This section searches for the share of As replaced by Sn that gives As2S3 (C2/m) a maximum gap near the Fermi level of 0.2 eV, with a tolerance of 0.1 eV. All runs use r2SCAN+D3(BJ), as implemented in VASP. The available settings are limited to 0, 8.33, 12.5 and 25 %.

The first run, at 8.33 %, gives 0.9 eV. This lies above the target, and the direction is not yet known. The second run, at 0 %, gives 1.0 eV. The wrong direction was taken. At 12.5 %, on the other side, the value is 0.8 eV. The last step went in the right direction but not far enough, so the next run is at 25 %. It gives 0.2 eV. With this result inside the tolerance, the search is complete after four runs.